My aim was to find the strain along [110] under uniaxial stress for which the Fermi velocity of Al2CoIr (P4/mmm) comes to 4.041 ×10⁵ m/s with an accuracy of 0.020 ×10⁵ m/s. I did this with PBEsol in GPAW. Only -2, -1, 0, +1 and +2 % could be used as settings in my runs.

The first calculation was at 0 %, and the result was 3.958 ×10⁵ m/s. With the value too low and only one point so far, I needed a second run to see the trend. At +2 % I got 4.102 ×10⁵ m/s. A linear estimate from the last two runs put the target at about +1.2 %. I could not use that value exactly, so I ran +1 % instead and obtained 4.038 ×10⁵ m/s. The result is within the tolerance, which ended the search after three runs.